The question for this entry: at which biaxial strain in the (001) plane does the density of Ti3Al8Mo (Imm2) reach 4.27 g/cm³, within 0.01 g/cm³? We answer it with PBEsol calculations in VASP 6.6.1. The setup allows runs at -3, -1.5, 0, +1.5 and +3 % and at nothing in between.

At +1.5 % the result is 4.03 g/cm³. The current result is too low. It helps to recall that stretching a crystal usually lowers its density. Following that, we moved to -1.5 %, with a result of 4.18 g/cm³.

Fitting a straight line to the last two runs gives an estimate of about -3.3 %. We take -3 %, as close as we can get, and obtain 4.27 g/cm³. That meets the target of 4.27 g/cm³ within the tolerance, so no further runs are needed.